# Targeting a prescribed volume per atom of Ga2In2SbAs3 (Cm) via the biaxial strain in the (001) plane

The target is a volume per atom of 26.87 Å³ ± 0.07 Å³ for Ga2In2SbAs3 (Cm). The biaxial strain in the (001) plane is varied and each setting is evaluated with PBEsol in SIESTA. Calculations are available only at the following settings: -4.5, -3, -1.5 and 0 %.

An initial run at -4.5 % gives 25.94 Å³.

The result so far is too low. Given that stretching a crystal usually gives it more volume, -3 % is chosen next and yields 26.36 Å³.

A straight line through the last two runs reaches the target at about -1.2 %. The nearest available setting, -1.5 %, gives 26.82 Å³.

This agrees with the target within the tolerance. The search ends after three runs.